We look for the share of Te replaced by S that brings the lattice parameter a of LaTe (rock salt) to 4.122 Å (tolerance 0.020 Å), using PET-OMAD-S in UPET 0.3.1. Runs are possible only at 0, 33.3, 66.7 and 100 %.

A run at 0 % opens the search with 4.519 Å. The opening run takes an extreme setting. Its value comes out too high, so only the settings on one side stay in play. Next is 33.3 %, which gives 4.392 Å. The result moves closer but still misses the target. A run further on, at 66.7 %, gives 4.282 Å. The step moves toward the target but stops short, so we go further, to 100 %, and obtain 4.120 Å. This meets the target of 4.122 Å within the tolerance, and the search stops. To reach 4.122 Å exactly, interpolation suggests a setting of about 99.6 %.